We searched among 11 crystals of three elements for one with an effective electron mass of 0.36 mₑ, within 0.02 mₑ, calculating the effective electron mass with PBEsol+D3 in SIESTA for one candidate at a time.

The candidates and their minimum direct gap, taken from earlier calculations, are summarised in the following table.

```
candidate,structure,minimum direct gap (eV)
Al2InP3,P3m1,2.0
MgB2Cl8,P-3m1,3.3
In2HgTe4,I-4,0.5
LiAsI4,C2/m,1.4
Mg2TeSe,Pmn2_1,2.1
Ag2SiF6,Fm-3m,2.6
GaAgTe2,I-42d,0.4
Ga3AlN4,P3m1,2.4
Si4SnC5,I-4m2,1.1
MgZnBr4,P2/m,3.6
BSbO4,P6_422,2.0
```

The choice of candidates was guided by earlier results for crystals of three elements, in which a larger minimum direct gap mostly goes together with a larger effective electron mass.

For the first candidate, Ag2SiF6, we obtain an effective electron mass of 0.47 mₑ. The value exceeds the target, and we therefore selected BSbO4, whose minimum direct gap of 2.0 eV is smaller. Its calculation gives 0.39 mₑ. As the value lies above the target, the search continued with Si4SnC5, which has a smaller minimum direct gap of 1.1 eV and gives 0.29 mₑ. The value falls short of the target, and we therefore selected LiAsI4, whose minimum direct gap of 1.4 eV is larger. Its calculation gives 0.36 mₑ. With agreement within the tolerance, this crystal is the one sought, found after four runs.